Finding the strain along [0001] under uniaxial stress that gives HfTiSn2O8 (P3m1) a chosen volume per atom

The question was at which strain along [0001] under uniaxial stress the volume per atom of HfTiSn2O8 (P3m1) reached 28.41 Å³, within 0.01 Å³. We answered it with PBEsol calculations in CP2K. The available settings were 0, +0.5, +1 and +1.5 %. No others could be used.

We started at 0 %. The result was 28.32 Å³.

The current value was too low. The next step followed from the fact that stretching a crystal usually gives it more volume. We chose +0.5 %. It gave 28.35 Å³.

A linear estimate put the target at about +1.50 %. The next run used +1.5 %, the nearest setting. Result: 28.41 Å³.

This was within the tolerance. The search stopped.